We calculate the lattice parameter a of Ca2ZnN2 (I4/mmm) with MACE-MPA-0 in MACE at several values of the share of Ca replaced by Ba, and stop when it reaches 3.59 Å within 0.03 Å. At present the workflow accepts just the settings 0, 25, 50, 75 and 100 %.

At 25 %, the first calculation yields 3.79 Å.

Since the value is too high and one point gives no direction, we make a second run at 75 %. It yields 4.09 Å.

The last step goes the wrong way, so we turn to 0 %, on the other side. It gives 3.58 Å.

This falls within the tolerance, which completes the search in three runs.